Finding a wanted defect formation energy among point defects in crystals that contain iron

The aim is to find which of 14 point defects in crystals that contain iron has a defect formation energy of 1.072 eV, within 0.090 eV. The defect formation energy is calculated with SevenNet-l3i5 in SevenNet 0.13.0, one candidate at a time.

The table below lists the maximum shift of a host atom of each candidate, taken from earlier calculations.

```
candidate	crystal structure	defect	max. shift of a host atom (Å)
KFeSe2	C2/c	K vacancy, cell of 31 atoms	0.20
FeNi4Pd2Pt	P4mm	Ni vacancy (next to 4 Ni, 4 Pd and 4 Pt), cell of 31 atoms	0.04
Mn6FeCu	Pm-3	Cu vacancy, cell of 31 atoms	0.04
Fe2PdPt	I4/mmm	Pt vacancy, cell of 31 atoms	0.21
Li4Fe3MoP4	Amm2	Li vacancy (next to 3 Fe, 4 Li, 1 Mo and 5 P), cell of 23 atoms	0.15
AlFe3	Cu3Au type	Fe-on-Al antisite, cell of 32 atoms	0.02
TaFeSb	half-Heusler	Fe vacancy, cell of 23 atoms	0.07
Fe7Co	Im-3m	Fe-on-Co antisite, cell of 32 atoms	0.02
Fe3Mo3N	Fd-3m	Fe vacancy (6-fold site), cell of 27 atoms	0.11
FePd	P4/mmm	Fe vacancy, +1.2% biaxial strain in the (001) plane, cell of 31 atoms	0.05
HfFe2	cubic Laves	Hf vacancy, cell of 23 atoms	0.20
NaFe4Sb12	Im-3	Fe vacancy, cell of 33 atoms	0.18
Fe3Co2	I4/mmm	Co-on-Fe antisite (next to 8 Co), cell of 25 atoms	0.11
ThFe2SiC	Cmcm	Th vacancy, cell of 29 atoms	0.16
```

The choice is guided by earlier results for point defects in crystals that contain iron, in which a larger maximum shift of a host atom was mostly accompanied by a higher defect formation energy.

The first candidate is the K vacancy in KFeSe2, whose defect formation energy comes out as 2.187 eV.

The value exceeds the target. The next choice is the Fe vacancy in Fe3Mo3N, which has a smaller maximum shift of a host atom of 0.11 Å, and the calculation gives 2.067 eV.

The result lies above the target, so the search turns to the Fe vacancy in FePd, whose maximum shift of a host atom of 0.05 Å is smaller. Its calculated value is 1.080 eV.

This is close enough to the target of 1.072 eV, and the search among the crystals ends here.